Search among crystals of space group I4mm that contain copper for a target volume per atom

The aim was to find which of 14 crystals of space group I4mm that contain copper had a volume per atom of 18.198 Å³, within 0.600 Å³. The volume per atom was calculated for one candidate at a time with PBEsol in the unnamed plane-wave code. The table below gives the known mean atomic mass of every candidate.

```
candidate    mean atomic mass (u)
Sc2Hf2Cu3Ag                  93.2
LaGdCuO4                     60.5
AlCoCu                       49.8
Cu2AuPdSn2                  111.3
BaCu4Pb3Te8                 127.1
BaCuGe3                      83.8
CeCu2SiGe                    73.6
ZrHfCu                      111.1
Sc2Hf2CuAg3                 104.3
Ba3Cu4PbTe8                 118.4
Y4Cu4Se3SO4                  58.9
KNa2CuO2                     30.1
BaAl3Cu                      56.4
ZrTaCu                      111.9
```

Earlier data on crystals of space group I4mm that contain copper linked a higher mean atomic mass with a larger volume per atom in most cases. This relation, limited to crystals of space group I4mm that contain copper, directed the search.

1. The first candidate was AlCoCu, with a calculated volume per atom of 11.517 Å³.
2. Below target, so the search moved to a higher mean atomic mass: Sc2Hf2Cu3Ag (93.2 u) gave 17.192 Å³.
3. The last two results, joined by a straight line, pointed to a mean atomic mass of about 100.9 u. Among the remaining crystals, Sc2Hf2CuAg3 was closest at 104.3 u, giving 18.495 Å³.

The match was found here, after three runs.